At which strain along [010] under uniaxial stress does the transverse strain of Ni2Pt2Si3Ge (Pm) reach −0.612 %, within 0.060 %? We answer this with PBE calculations in the unnamed plane-wave code. Only the settings -1.6, -0.8, +0.8 and +1.6 % are available for runs.

At +0.8 %, the first calculation yields −0.308 %.

So far the result is too high. We know that a crystal that is stretched in one direction usually shrinks across it. This points to +1.6 % as the next setting, which gives −0.614 %. This meets the target of −0.612 % within the tolerance, and the search stops.